## Workflow record: minimum direct gap of Al2O3 (R-3c) controlled by biaxial strain in the (0001) plane

The question was which biaxial strain in the (0001) plane gave Al2O3 (R-3c) a minimum direct gap of 5.3 eV, within 0.1 eV. It was answered with calculations using PBEsol in Quantum ESPRESSO 7.5. Runs were possible only at the following settings: 0, +0.75, +1.5 and +2.25 %.

The search began at +0.75 %, which gave 5.8 eV. As the value exceeded the target and one run could not show the direction, a second run was made at 0 %. It returned 6.0 eV. A straight line through the last two runs reached the target at about +2.62 %. The nearest setting available was +2.25 %, which gave 5.3 eV. The result lay close enough to the target of 5.3 eV, so the search stopped here.

The runs are tabulated below in the order in which they were performed.

```
strain (%)	minimum direct gap (eV)
0.75	5.8
0	6.0
2.25	5.3
```